The question is which of 11 crystals that contain barium has a formation energy of −2.187 eV/atom, within 0.090 eV/atom. I answer it by calculating the candidates one after another with PBE in the unnamed plane-wave code. The table below gives the volume per atom of each candidate, as known from earlier calculations.

```
candidate             structure  volume per atom (Å³)
Ba3TaPb2O9               P4/mmm                  16.2
Ba4TaNbAl2O12            I4/mmm                  13.1
BaZnGaPt                    R3m                  25.0
BaSc4Si3                 P4/mmm                  23.8
BaSi2                    P4_332                  25.6
BaSrRu2O6                  Amm2                  12.9
Ba2TaBiO6                   R-3                  16.1
Ba2Hf2S5O                I4/mmm                  23.3
BaRuO3         cubic perovskite                  13.2
BaSiGe                      R3m                  28.8
BaCdPF                   P4/nmm                  22.9
```

I used a trend from earlier results for crystals that contain barium. Those with a larger volume per atom mostly also have a higher formation energy.

Starting with Ba2Hf2S5O, I get −2.060 eV/atom for the formation energy.

Above target, so the next candidate is BaCdPF, with a smaller volume per atom of 22.9 Å³. It gives −1.843 eV/atom.

The result for BaCdPF moved away from the target, against the rule of thumb, so the volume per atom is not all that counts. I continue the search. Since the result is too high, I moved to Ba3TaPb2O9, whose volume per atom is smaller at 16.2 Å³. The result is −2.151 eV/atom.

With −2.151 eV/atom for Ba3TaPb2O9, the target of −2.187 eV/atom is met. In all I made three runs.